### Screening crystals of three elements for a target minimum direct gap

We search 11 crystals of three elements for a minimum direct gap of 2.8 eV. The tolerance is 0.1 eV. Candidates are calculated one after the other with PBE+rVV10L in VASP. Earlier calculations give the formation energy of each candidate:

\begin{tabular}{lrr}
\hline
candidate & structure & formation energy (eV/atom) \\
\hline
HfSnO4 & P-4m2 & -2.62 \\
PbTiO3 & cubic perovskite & -2.40 \\
SiCO4 & F-43m & -1.69 \\
LiTaO3 & R-3c & -2.76 \\
Ga3InTe4 & P3m1 & -0.30 \\
TiSiO4 & F-43m & -2.92 \\
CdPbI4 & R-3m & -0.84 \\
PtSnS4 & P3m1 & -0.44 \\
HfPbO3 & P4mm & -2.65 \\
HfPbO3 & cubic perovskite & -2.63 \\
Ti2N2O & Cmc2\_1 & -1.86 \\
\hline
\end{tabular}

Earlier results for crystals of three elements show that a higher formation energy mostly goes with a smaller minimum direct gap. This guides the choice. The search begins with PtSnS4, which gives 1.5 eV. Since the value is too low, we try SiCO4. Its formation energy of -1.69 eV/atom is lower. The result is 5.6 eV. A straight line through the last two results puts the target at a formation energy of about -0.84 eV/atom. Of the remaining candidates, CdPbI4 comes nearest, at -0.84 eV/atom. It gives 2.2 eV. The search ended without a match. The results so far and the search rule place the wanted formation energy between -1.69 eV/atom and -0.84 eV/atom. No untried candidate falls in that range. The closest result was that of CdPbI4, at 2.2 eV.